Locating a required band gap among crystals that contain zinc

Calculations with r2SCAN in the unnamed code are used to find which of 12 crystals that contain zinc has a band gap of 1.616 eV to within 0.080 eV, treating one candidate at a time. The following table gives, for each candidate, the mean nearest-neighbour distance taken from earlier calculations.

| candidate | structure | mean nearest-neighbour distance (Å) |
|---|---|---|
| ZnHgSe2 | Pna2_1 | 2.5068 |
| ZnSiP2 | I-42d | 2.2825 |
| Zn2Bi | P6/mmm | 2.7262 |
| ZnSnF6 | R-3 | 1.9801 |
| Zn3Cd2Te3Se2 | R3m | 2.6292 |
| LaZnSbO | P4/nmm | 2.5621 |
| TiZn3 | Fm-3m | 2.6535 |
| MgZn3O4 | R3m | 1.9687 |
| ZnCdSe2 | P-4m2 | 2.5151 |
| ZnBeTe2 | Pmc2_1 | 2.5010 |
| Zn2TeS | P-4m2 | 2.4453 |
| Zn4Cd8Te4Se3S5 | P1 | 2.5183 |

For crystals that contain zinc, the band gap is mostly smaller where the mean nearest-neighbour distance is larger, according to earlier results. This relation informs the selection. Beginning with Zn4Cd8Te4Se3S5, the calculation yields a band gap of 1.156 eV. This is below the target, so a crystal with a smaller mean nearest-neighbour distance is taken next. The choice is Zn2TeS, whose mean nearest-neighbour distance is 2.4453 Å, and it gives 1.417 eV. Because the result lies below the target, the choice falls on a crystal with a smaller mean nearest-neighbour distance, namely ZnSiP2 (2.2825 Å). The calculated value is 1.549 eV. This crystal is therefore the one sought, and the search ends here.